Which of the crystals that contain ruthenium has the formation energy we want

We look for a crystal with a formation energy of -0.41 eV/atom, within 0.02 eV/atom, among 10 crystals that contain ruthenium, calculating one candidate after another with PBEsol in GPAW 26.7.0.

Previous calculations supply the mean nearest-neighbour distance of all the candidates, gathered in the table below.

```
candidate     structure  mean nearest-neighbour distance (Å)
LiGa2Ru         Heusler                                 2.60
RuSiGe     half-Heusler                                 2.49
NiPdPtRu           Pmmm                                 2.66
NiIrRu2            P3m1                                 2.56
Ga4Ru3             C2/m                                 2.51
PdRuSi            P-62m                                 2.41
CuRu             P4/mmm                                 2.53
BaRu2PbO6      P4_2/mcm                                 2.11
RuW3Mo2            Amm2                                 2.66
Tl3Ru          P4_2/mnm                                 2.71
```

Among crystals that contain ruthenium, a larger mean nearest-neighbour distance has usually gone hand in hand with a higher formation energy. That pattern steers the search.

For CuRu, the first crystal calculated, the formation energy is 0.40 eV/atom. Too high, so we turn to a smaller mean nearest-neighbour distance, choosing BaRu2PbO6 (2.11 Å), which gives -1.41 eV/atom. Joining the last two results with a straight line gives a mean nearest-neighbour distance of about 2.34 Å for the target, and among the remaining crystals PdRuSi (2.41 Å) lies nearest. Its result is -0.42 eV/atom. With that result, the search has found its crystal, after three runs.